The task is to find, among 14 crystals that contain oxygen, a crystal whose band gap is 4.8 eV within 0.2 eV. We use PBE+D4 in CP2K and calculate one candidate after the other. The structures used here come from an earlier relaxation with r2SCAN. Each candidate comes with a known mean atomic mass, shown in this table.

```
candidate  structure  mean atomic mass (u)
Mg3CdO4        Pm-3m                  31.2
Na2TeO3         Pma2                  36.9
Mg2SiO4         Pbam                  20.1
In2O3           Fdd2                  55.5
LaLuO3        P2_1/m                  72.4
ZnCO3           R-3c                  25.1
CaZn3O4        I-42m                  37.5
Sb2O3           Fdd2                  58.3
As2O3           Fdd2                  39.6
Zn3CdO4        I-42m                  46.6
Mg2SiO4       spinel                  20.1
CdO        rock salt                  64.2
MgO        rock salt                  20.2
Au2O3           Fdd2                  88.4
```

For crystals that contain oxygen, a higher mean atomic mass mostly goes with a smaller band gap, according to earlier results. This helps us decide which candidate to try.

Our first run is for ZnCO3, which gives 3.7 eV. We need a higher result, which points to a lower mean atomic mass. Mg2SiO4 (Pbam), with 20.1 u, gives 4.8 eV. That meets the target of 4.8 eV within the tolerance, so this is the crystal we wanted.